Searching films that contain lithium for a target ionisation energy

Which of these 15 films that contain lithium has an ionisation energy of 4.9 eV, within 0.1 eV? I calculated the ionisation energy with PBEsol in VASP, one candidate at a time.

Earlier calculations already give the band gap for all candidates. Here they are:

```
candidate           crystal structure                     film  band gap (eV)
Li2AlAuAs2(11-20)                 R3m                    4.3 Å          1.770
Li3AuS2(010)                     Ibam                    5.6 Å          2.355
LiBO2(010)                     P2_1/c                    6.6 Å          5.244
KNaLi2Te2(110)                   Pmma                    4.6 Å          2.136
Li2CN2(100)                    I4/mmm                    5.5 Å          3.434
NaLiAl2O4(010)                   C2/m                    7.1 Å          3.138
CaLiN(010)                       Pnma                    5.4 Å          0.588
NaLiS2(010)                      C2/m                    9.2 Å          1.299
NaLi2Sc3N3Cl3(010)                 Cm                   10.0 Å          2.458
Na2Li3I5(110)                       –  10 Å, Na at the surface          3.209
Na2LiH3S3(100)                      –  11 Å, Li at the surface          3.031
Li2Cu4S3(001)                       –   8 Å, Li at the surface          0.478
LiAlO2(11-20)                    R-3m                    4.2 Å          2.507
CaLi2GeO4(100)                  I-42m                   12.8 Å          3.553
LiInO2(100)                  I4_1/amd                    8.7 Å          1.919
```

Earlier results for films that contain lithium show that those with a larger band gap mostly have a higher ionisation energy. I used this to guide the choice.

The search starts at LiBO2(010), whose ionisation energy is 6.4 eV.

Too high. I moved to CaLi2GeO4(100), whose band gap is smaller at 3.553 eV, and got 7.1 eV.

The result for CaLi2GeO4(100) moved away from the target, against the rule of thumb, so band gap is not all that counts. I continued the search. Since the result is above the target, I picked NaLiS2(010), with a smaller band gap of 1.299 eV. Its result is 4.9 eV.

This crystal is the match, and the search is finished after three runs.